**Searching crystals that contain silver for a given Young's modulus**

We want to find, among 8 crystals that contain silver, a crystal with a Young's modulus of 67.78 GPa, allowing 2.00 GPa either way. The Young's modulus is calculated one candidate after another with RPBE in SIESTA. The formation energy of every candidate is already known from earlier calculations, and the values are collected in the following table.

| candidate | formation energy (eV/atom) |
|---|---|
| Cs2LaAgCl6 (Fm-3m) | −2.113 |
| Ba2AgAuBi2 (P-3m1) | −0.770 |
| CoAg (WC type) | 0.461 |
| AgAu3 (Cu3Au type) | −0.046 |
| BaAgBi (P6_3/mmc) | −0.719 |
| Ba2AgAuBi2 (P-6m2) | −0.774 |
| AgAu (P4/mmm) | −0.059 |
| TaNbAg2O6 (R3) | −1.872 |

Earlier results give a useful hint here. For crystals that contain silver, a higher formation energy mostly goes together with a higher Young's modulus, so we can use the formation energy of each candidate to guide the choice.

Beginning with BaAgBi, we find 52.01 GPa. We are below the target and therefore move to a higher formation energy. For AgAu, at −0.059 eV/atom, we find 67.11 GPa. AgAu meets the target with 67.11 GPa, after two runs.